Matching a desired maximum zone-centre phonon frequency without LO shift within a set of crystals of four elements

The task is to pick, from 10 crystals of four elements, a crystal with a maximum zone-centre phonon frequency without LO shift of 276 cm⁻¹ within 5 cm⁻¹. We calculate the maximum zone-centre phonon frequency without LO shift with PET-MAD-S 1.6 in UPET, one candidate at a time.

The table below lists the mean nearest-neighbour distance of each candidate, taken from earlier calculations.

| candidate | structure | mean nearest-neighbour distance (Å) |
|---|---|---|
| LaPt2SiGe | Pmm2 | 2.64 |
| CaMg2CdS4 | Cm | 2.49 |
| Li2AlInSe4 | I-4 | 2.46 |
| LiZnPTe4 | I-4 | 2.53 |
| Y2ScZn8In | Pmm2 | 2.68 |
| ZrHfSiGe | Pm | 2.62 |
| GaGeSbS4 | I-4m2 | 2.49 |
| ZrTi2TaSi4 | Pmm2 | 2.60 |
| AlGaAg2Se4 | I-4 | 2.47 |
| Ti4VC2N3 | R3m | 2.11 |

The choice is guided by a trend seen in earlier results for crystals of four elements: a larger mean nearest-neighbour distance mostly comes with a lower maximum zone-centre phonon frequency without LO shift. The first candidate is ZrTi2TaSi4, and its maximum zone-centre phonon frequency without LO shift comes out as 402 cm⁻¹. Since the result is too high, we move to Y2ScZn8In, whose mean nearest-neighbour distance of 2.68 Å is larger. Its result is 235 cm⁻¹. A linear estimate from the last two results suggests a mean nearest-neighbour distance near 2.66 Å. The closest remaining candidate is LaPt2SiGe, at 2.64 Å, which yields 302 cm⁻¹. A search of this kind can end without a result, and this one did. The rule that steered the search, together with the values already obtained, places the wanted mean nearest-neighbour distance between 2.64 Å and 2.68 Å. None of the remaining candidates lies in that interval, and the closest result, 302 cm⁻¹, belonged to LaPt2SiGe.